## The pressure at which Li8HfO6 (R-3) attains a chosen change in volume per atom

We ask at which pressure the change in volume per atom of Li8HfO6 (R-3) reaches −9.134 %, within 0.300 %, and answer this with PET-MAD-S 1.6 calculations in UPET 0.3.1. Runs are available at 3, 6, 9 and 12 GPa and at no other settings.

The first run, at 3 GPa, gives −2.687 %. Because the first run was already at a limit of the range and came out too high, the remaining choices all fall on one side. 9 GPa was next in line and produced −7.202 %. The linear estimate based on the last two runs is about 11.6 GPa. Running at 12 GPa, the nearest setting on offer, gives −9.146 %. This is close enough to −9.134 % to satisfy the tolerance, and the search stops at this point.